Searching over the biaxial strain in the (100) plane to reach a target volume per atom for ZrTi3Si4 (Cmc2_1)

We searched for the biaxial strain in the (100) plane at which ZrTi3Si4 (Cmc2_1) had a volume per atom of 15.4 Å³, allowing a deviation of 0.1 Å³. All runs used PBE in the unnamed code. We restricted ourselves to -3, -1.5, 0, +1.5 and +3 %, because no calculations could be carried out at any other setting.

We started at 0 % and got 15.7 Å³. We were too high at this stage. Since stretching a crystal usually gives it more volume, we moved to -1.5 %, on the side that should correct this. That run gave 15.4 Å³. That result fell within the tolerance of the target, and we ended the search after two runs.